## Finding the biaxial strain in the (10-10) plane that gives SnGeSiC (R3m) a chosen volume per atom

Our task is to find the biaxial strain in the (10-10) plane for which the volume per atom of SnGeSiC (R3m) comes to 19.25 Å³, allowing a deviation of 0.05 Å³. The calculations are done with PBE in VASP. Runs were not possible at arbitrary settings. We could use -2.4, -1.2, 0, +1.2 and +2.4 % and no others.

The first run, at 0 %, gives 18.96 Å³. The result so far is too low. Since stretching a crystal usually gives it more volume, the next setting should lie on the side that corrects this, so we ran +2.4 %, which gave 19.53 Å³. Assuming the result changes linearly through the last two runs, the target lies at about +1.2 %. Using the nearest possible setting, +1.2 %, we obtain 19.25 Å³. This meets the target within the tolerance, and the search stops here. All together, three runs were made.

The table below lists every run described above, in the order in which it was made.

| strain (%) | volume per atom (Å³) |
|---|---|
| 0 | 18.96 |
| 2.4 | 19.53 |
| 1.2 | 19.25 |